Screening crystals of space group R3m by minimum optical phonon frequency

Which of 10 crystals of space group R3m has a minimum optical phonon frequency of 54 cm⁻¹, within 2 cm⁻¹? This is found by calculations with PBE+D3(BJ) in GPAW 26.7.0, one candidate at a time.

The mean atomic mass of each candidate is available beforehand. It is shown here.

\begin{tabular}{lr}
\hline
candidate & mean atomic mass (u) \\
\hline
Cd2AsBr & 94.9 \\
NbBiC2 & 81.5 \\
GaInTe2 & 109.9 \\
Al2AsP & 40.0 \\
LuTlPI & 134.3 \\
Al2TeSe & 65.1 \\
Cd2AsI & 106.7 \\
GaS & 50.9 \\
Cd2AsCl & 83.8 \\
BiAsTeSe2 & 113.9 \\
\hline
\end{tabular}

Among crystals of space group R3m, a higher mean atomic mass has mostly been found together with a lower minimum optical phonon frequency. The choice of candidates is guided by this.

First, GaInTe2 is calculated. The result is 38 cm⁻¹.

The value is too low. The next candidate, Cd2AsCl, has a lower mean atomic mass (83.8 u). For it, 27 cm⁻¹ is obtained.

The rule of thumb fails for Cd2AsCl. Its result lies further from the target. The mean atomic mass alone is not enough. The search proceeds. To raise the value, a lower mean atomic mass was needed. Al2AsP, with a mean atomic mass of 40.0 u, came next and gave 86 cm⁻¹.

By a linear estimate, a mean atomic mass of about 63.8 u is needed. The closest remaining candidate is Al2TeSe (65.1 u). The result is 54 cm⁻¹.

This crystal is accordingly the one looked for, and no further crystals are examined.